# Finding the pressure at which LiBiO3 (R-3c) reaches a target lattice parameter a

We determine at what pressure the lattice parameter a of LiBiO3 (R-3c) comes to 5.308 Å within a tolerance of 0.004 Å. The calculations are carried out with PBEsol in the unnamed code. Only the settings 0, 2.5, 5 and 7.5 GPa are admissible in the runs, which means that the search proceeds over these values alone.

The search opens with a run at 0 GPa, which gives 5.395 Å. As the current result is too high and pressure usually shortens the lattice parameters, the search continues on the side this indicates, with 5 GPa. That run gives 5.334 Å.

A straight line through the last two runs reaches the target at about 7.1 GPa. The nearest available setting is 7.5 GPa, and there the calculation gives 5.309 Å. With this value inside the tolerance, the search is complete after three runs.